The aim here is to find the thickness of a film with (100) faces at which WMoSi2Ge2 (C2/m) has a surface energy of 2.185 J/m², within 0.002 J/m². The calculations use PBEsol in FLEUR. Runs exist for 4, 8, 12 and 16 Å and for no other settings.

The first run, at 8 Å, gives 2.130 J/m². That is too low, and one run doesn't show which way to go, so a second run follows at 12 Å. It gives 2.184 J/m². That result is within the tolerance, which ends the search.